Calculations in tblite with GFN1-xTB are used here. They should find the biaxial strain in the (0001) plane at which Al3InAs2P2 (R3m) reaches a mean nearest-neighbour distance of 2.4054 Å, within 0.0005 Å. Each run must use one of the listed settings. These are -2.25, -1.5, -0.75 and 0 %.

First try: -1.5 %. This gives 2.3987 Å.

Here the result is too low. It is known that stretching a crystal usually moves its atoms apart. Following this, we try -0.75 %. It yields 2.4022 Å.

Draw a straight line through the last two results. It hits the target at about -0.06 %. We run the nearest setting, 0 %, and get 2.4051 Å.

Close enough. The target of 2.4054 Å is reached, and the search ends after three runs.